The aim is to identify which of 13 crystals that contain gold has a volume per atom of 23.2 Å³, within 0.6 Å³. The volume per atom is calculated for one candidate at a time with PET-MAD-S 1.6+D3(BJ) in UPET 0.3.1.

The mean atomic mass of each candidate is already known and is listed below.

| candidate | mean atomic mass (u) |
|---|---|
| AlAuF4 (Cmmm) | 49.99 |
| AuBr (I4_1/amd) | 138.44 |
| AuSbF4 (Cmmm) | 65.79 |
| AuC2N3 (Cmcm) | 43.84 |
| GaAuF4 (Cmmm) | 57.11 |
| AgAuBr2 (P3m1) | 116.16 |
| V2AuSbO7 (C2) | 48.42 |
| NaAuSe (P4/nmm) | 99.64 |
| AuCl3 (P2_1/c) | 75.83 |
| Cs4Au6S5 (P31m) | 124.92 |
| MgAu2SiS4 (Pmn2_1) | 71.82 |
| LuAuH2F2 (R3m) | 68.66 |
| AuPF4 (Cmmm) | 50.66 |

In earlier results for crystals that contain gold, the mean atomic mass and the volume per atom mostly rise together: a higher mean atomic mass goes with a larger volume per atom. This trend is used in selecting the next candidate.

The search begins with AlAuF4, giving 13.6 Å³. Being below the target, the result points to a higher mean atomic mass. For NaAuSe (mean atomic mass 99.64 u), the calculation gave 23.0 Å³. The value falls within the tolerance, so the search was stopped at this crystal.